This memo tracks a search: for MgO (rock salt), what biaxial strain in the plane normal to [111] brings the energy above the undeformed crystal to 4.2 meV/atom within 0.8 meV/atom? Each run uses r2SCAN in the unnamed code. The settings available for runs are -2.5, -2.08, -1.67, -1.25, -0.83 and -0.42 %, and only those.

First up is -1.67 %, giving 7.0 meV/atom. So far the result is too high. We know that the energy rises as the crystal is deformed further, so that points to -1.25 % as the next setting. It gives 3.9 meV/atom. Close enough to the target of 4.2 meV/atom, so we are done after two runs.